### Searching crystals that contain carbon for a given density

The task is to find, among 12 crystals that contain carbon, one whose density is 16.0 g/cm³ within 0.3 g/cm³. The density comes from LDA calculations in VASP 6.6.1, run for one candidate at a time. The following list gives the mean atomic mass of each candidate, known in advance.

| candidate | structure | mean atomic mass (u) |
|---|---|---|
| NbMoCN | Pm | 53.72 |
| TaW3CN3 | P4mm | 98.31 |
| Zn2C | antifluorite | 47.59 |
| Sc2CS | R3m | 33.50 |
| Mo2C | P-31m | 67.97 |
| Si3Sn2Pb2C3 | R3m | 77.21 |
| Ta3NbW2C6 | P-62m | 89.63 |
| NiCuBC | Amm2 | 36.27 |
| In2CS | R3m | 68.43 |
| Ta3V2CrC6 | P-6 | 64.07 |
| Nb8CN5 | C222 | 58.95 |
| TiTa5Al2C4 | P3m1 | 87.89 |

The choice follows a trend seen in earlier results for crystals that contain carbon: those with a higher mean atomic mass mostly have a higher density as well.

The search begins with Ta3NbW2C6, which gives 13.8 g/cm³.

That is too low, so the next pick has a higher mean atomic mass: TaW3CN3, with 98.31 u. It gives 16.1 g/cm³.

That matches the target within the tolerance, so the search stops with this crystal.